Picking one of the crystals of space group P3m1 that contain carbon by its elastic constant C33

The search runs over 14 crystals of space group P3m1 that contain carbon. The target elastic constant C33 is 402.26 GPa, within 20.00 GPa. One candidate at a time gets a PET-OMat-S calculation in UPET.

The table below lists the formation energy for each candidate. These values come from earlier calculations.

| candidate | formation energy (eV/atom) |
|---|---|
| NbVC | −0.45 |
| HfNbMo2C2 | −0.39 |
| Ta3Nb5C8 | −0.17 |
| WMoC | −0.07 |
| Ta2W3CN4 | −0.57 |
| Nb4WCN4 | −0.82 |
| V3Ga2WC2 | −0.42 |
| Ta4WCN4 | −0.86 |
| V4WCN4 | −0.89 |
| Si3PbC4 | 0.37 |
| Hf2NbCN2 | −1.37 |
| HfNbWC3 | −0.48 |
| Ti3V5C4 | −0.44 |
| MoSnPbC | 0.88 |

Earlier results for crystals of space group P3m1 that contain carbon show a trend. Those with a higher formation energy mostly have a lower elastic constant C33. We use this to guide the choice.

Take V4WCN4 first. It gives 783.64 GPa.

That is too high. So we want a crystal whose formation energy is higher. We take Si3PbC4, with a formation energy of 0.37 eV/atom. It gives 404.76 GPa.

This meets 402.26 GPa within the tolerance. So the search has found its crystal.